Problem: at which biaxial strain in the (0001) plane does the density of In4SeSO4 (P-6m2) reach 6.673 g/cm³, to within 0.007 g/cm³? We answer this with SevenNet-0 calculations in SevenNet. Keep in mind that calculations are available only at -1, -0.5, 0, +0.5 and +1 %, so the answer has to be one of these settings.

At 0 %, the first calculation yields 6.656 g/cm³. So far the result is too low. Recall that stretching a crystal usually lowers its density. Following that, we try -1 % next and obtain 6.721 g/cm³. Since -1 % and 0 % bracket the target, the next run is at -0.5 %, in between. We obtain 6.689 g/cm³. Neither -0.5 % nor 0 % gives a result within the tolerance, although the target of 6.673 g/cm³ lies between them and they are adjacent settings. The closest result is the one for -0.5 %, namely 6.689 g/cm³. A straight-line estimate between the two places the target at about -0.26 %.